At which pressure does the band gap of Zr2TiO6 (Immm) come to 1.937 eV, within 0.004 eV? WC calculations in SIESTA 5.4.2 were used to find out. The geometries used were taken from prior relaxations with LDA. Runs were restricted to 0, 2.5, 5, 7.5 and 10 GPa.

At 0 GPa, the initial run yielded 1.851 eV. The initial setting was at one end of the range, and the result was too low. All remaining candidates lay on one side of it. The next run used 5 GPa and gave 1.894 eV. A linear estimate from the last two results put the target at about 10.0 GPa. The run was made at 10 GPa, the closest setting, and gave 1.935 eV. That value lay within the tolerance, and the search was closed.

The runs described above are listed below in the order in which they were carried out.

```
pressure (GPa)  band gap (eV)
0                       1.851
5                       1.894
10                      1.935
```